Here the question was which of 11 crystals of space group R3m reaches a minimum direct gap of 0.9 eV, to within 0.1 eV. The candidates were done one after another with PBE+D3(BJ) in VASP 6.6.1. Here is the volume per atom of each candidate, taken from earlier calculations:

```
candidate  volume per atom (Å³)
Al2PBr                    25.60
WO2                       11.57
ZnCdSe2                   25.60
LiYPCl                    21.24
Ga2PBr                    26.01
Cd2SeS                    26.91
MoAsF                     16.00
LaAlO3                    13.49
ScAlO3                    11.16
GaBiCS                    22.12
GeSnP2                    26.23
```

For crystals of space group R3m, earlier results suggest a trend: the volume per atom and the minimum direct gap tend to move in opposite directions, so those with a larger volume per atom mostly have a smaller minimum direct gap. This guides which one to pick.

1. The first candidate is ScAlO3, and its minimum direct gap comes out at 3.1 eV.
2. This is more than the target, which points toward a larger volume per atom. Cd2SeS, with 26.91 Å³, gives 0.7 eV.
3. This is less than the target, which points toward a smaller volume per atom. Al2PBr, with 25.60 Å³, gives 0.9 eV.

This is close enough to the target of 0.9 eV, so the search ends here, after three runs.